Among 13 crystals of space group Pmm2, we search for one whose minimum direct gap equals 0.92 eV to within 0.10 eV. Each candidate is calculated in turn with TPSS in VASP.

The mean nearest-neighbour distance of every candidate is already known from earlier calculations and is collected below.

| candidate | mean nearest-neighbour distance (Å) |
|---|---|
| BaPbPI | 3.00 |
| MgCdSnO3 | 2.03 |
| Zn4TeSeS2 | 2.42 |
| AlInAsP | 2.47 |
| Al7GaN8 | 1.90 |
| BaSrHfTiO6 | 2.14 |
| BaPbPBr | 2.93 |
| GaInAsP | 2.47 |
| BaPbAsI | 3.07 |
| BaSrTiSnO6 | 2.14 |
| AlInSbAs | 2.60 |
| Sr2NbSbO6 | 2.08 |
| ScNbPb2O6 | 2.06 |

For crystals of space group Pmm2, earlier results indicate that the minimum direct gap is mostly smaller where the mean nearest-neighbour distance is larger. This relation helps in choosing which candidate to try. The search starts with BaSrTiSnO6, whose minimum direct gap is found to be 3.10 eV. Since the value is too high, we move to a crystal with a larger mean nearest-neighbour distance, namely BaPbPI at 3.00 Å. Its result is 0.99 eV. That crystal meets the target within the tolerance, so the search concludes here, having taken two runs.